The problem is to find the biaxial strain in the (001) plane at which the density of BaSrTi2O6 (Fm-3m) reaches 5.547 g/cm³, within 0.010 g/cm³. Calculations with rigid-ion Morse in LAMMPS 22 Jul 2025 are used to answer it. The admissible settings for a run are -1.5, 0, +1.5 and +3 %. No other values can be treated.

At +1.5 %, the initial run gives 5.472 g/cm³.

We know from physics that stretching a crystal usually lowers its density. With the present value too low, the appropriate next setting is -1.5 %, and the calculation there gives 5.627 g/cm³.

A straight line through the last two runs reaches the target at about 0.0 %. The nearest available setting is 0 %, which gives 5.552 g/cm³.

This lies within the tolerance of the target, and the search ends here after three runs.